The question is which of 11 point defects in crystals that contain bismuth has a change in volume per atom of −1.079 %, within 0.090 %. The change in volume per atom is calculated for one candidate at a time with PBE+D3(BJ) in GPAW.

The following table gives, for each candidate, the distance to the site's neighbours taken from earlier calculations.

| candidate | crystal structure | defect | mean distance to neighbours (Å) |
|---|---|---|---|
| YBiTe3 | R3m | 8.33% I, +0.8% biaxial strain in the (0001) plane | 3.3598 |
| BiBr3 | P-31m | 16.7% Te | 3.0141 |
| Bi2Te2Se | P2/m | 25% I | 3.3651 |
| BiF5 | I4/m | Mo-doped, cell of 24 atoms | 1.8414 |
| Bi4Se3 | R-3m | Sn-doped, cell of 28 atoms | 2.9841 |
| In2BiF | P4/nmm | 12.5% Se | 2.8990 |
| Bi4Te3S3 | R3m | Cl-doped, cell of 30 atoms | 3.1028 |
| BiSbS3 | Cm | Pb-doped, cell of 30 atoms | 2.7540 |
| VBiSe4 | P-6m2 | Pb-doped, cell of 24 atoms | 2.9090 |
| Bi2Sb2Te5S | Cm | Ge-doped, cell of 30 atoms | 2.9812 |
| BiTeCl | P6_3mc | Se-doped, cell of 24 atoms | 2.9488 |

For point defects in crystals that contain bismuth, the change in volume per atom is mostly larger where the distance to the site's neighbours is larger, according to earlier results. This relation informs the selection.

Beginning with Se-doped BiTeCl, the calculation yields a change in volume per atom of −0.731 %.

To bring the result down, a candidate with a smaller distance to the site's neighbours is needed. The next calculation is for In2BiF with 12.5% Se, with a distance to the site's neighbours of 2.8990 Å, and gives −1.050 %.

This lies within the tolerance, and the crystal is accordingly the one being looked for.